Wanted is the biaxial strain in the (100) plane at which the strain normal to the plane of Ti2TaWSi4 (Pmm2) comes to −3.0 %, give or take 0.3 %. The answer comes from calculations with PET-OMat-S in UPET. The available settings are limited to -2, -1, +1 and +2 %.

The search begins at +1 %, which gives −1.7 %. So far the value is too high. It is known that a crystal that is stretched in a plane usually gets thinner across it. This points to +2 % as the next setting. The result is −3.1 %. This meets the target of −3.0 %. The search took two runs.